Question: which of 14 crystals of four elements has a shear modulus of 63.86 GPa, within 5.00 GPa? We calculate the shear modulus with PET-OMAD-S in UPET, one candidate at a time.

Known volumes per atom of the candidates, from earlier calculations:

| candidate | structure | volume per atom (Å³) |
|---|---|---|
| Ga3B3Sb4As2 | Cm | 20.9 |
| HfTiW2O8 | Cmm2 | 11.3 |
| AlGaIn3N5 | Cm | 13.5 |
| TaW2CN2 | Amm2 | 10.4 |
| AlGaCdS4 | I-4 | 22.1 |
| MgCd3TeSe3 | P3m1 | 29.3 |
| Mg2HgAsP | P3m1 | 20.4 |
| GeSnTeSe | R3m | 26.3 |
| Si2GeSnC2 | I-4m2 | 15.3 |
| HfVSiGe | Cm | 15.5 |
| Ba2ZnTeO6 | Fm-3m | 13.7 |
| TiAgPtRu | F-43m | 15.0 |
| Lu4Sb2AsP | P2/m | 24.1 |
| YSc2Al3N6 | P3m1 | 10.2 |

In earlier results for crystals of four elements, volume per atom and shear modulus mostly move in opposite directions: a larger volume per atom, a lower shear modulus. That tells us where to look.

We start with Lu4Sb2AsP, which gives 20.88 GPa. Since that is too low, we pick a crystal with a smaller volume per atom, namely Mg2HgAsP at 20.4 Å³. It gives 22.12 GPa. The value falls short. A smaller volume per atom should help, so HfVSiGe, at 15.5 Å³. It gives 43.02 GPa. The last two results, on a straight line, point to a volume per atom of about 10.6 Å³. TaW2CN2 is closest with 10.4 Å³ and gives 188.92 GPa. A straight line through the last two results puts the target at a volume per atom of about 14.8 Å³. Of the candidates left, TiAgPtRu comes nearest, at 15.0 Å³, and gives 26.63 GPa. A linear estimate puts the required volume per atom at about 13.9 Å³. Among the remaining crystals Ba2ZnTeO6, at 13.7 Å³, is nearest. Its result is 62.94 GPa. That settles it. This crystal is the one looked for.